**Which pressure gives TiSi2SnO8 (P3) the wanted lattice parameter a**

The target is a lattice parameter a of 5.06 Å for TiSi2SnO8 (P3), within 0.02 Å, and the setting to find is the pressure. The runs used PBEsol in Quantum ESPRESSO 7.5. Settings other than 0, 1.5, 3 and 4.5 GPa cannot be run.

Starting at 4.5 GPa gives 4.98 Å. The value so far is too low. Since pressure usually shortens the lattice parameters, the next run was 3 GPa, which gave 5.07 Å. This meets the target of 5.06 Å within the tolerance, and the search stops after two runs. Between the runs, interpolation gives 5.06 Å at about 3.17 GPa.